At which thickness of a film with (001) faces does the minimum direct gap of LiAlO2 (P4_12_12) reach 3.82 eV, within 0.02 eV? This is answered by calculations with PBE in Quantum ESPRESSO 7.5. The geometries come from a prior relaxation with PBEsol, a method other than the one used for the properties. We can perform runs at 4.7, 7.8, 11 and 14.1 Å, but at no other settings.

Run 1 is made at 11 Å. It gives 3.90 eV.

The result exceeds the target. With only one run the direction is unclear, so 14.1 Å is tried as a second point and gives 3.94 eV.

After a step in the wrong direction, the search reverses, and the next run at 7.8 Å returns 3.81 eV.

This value satisfies the tolerance, so the protocol stops at this point.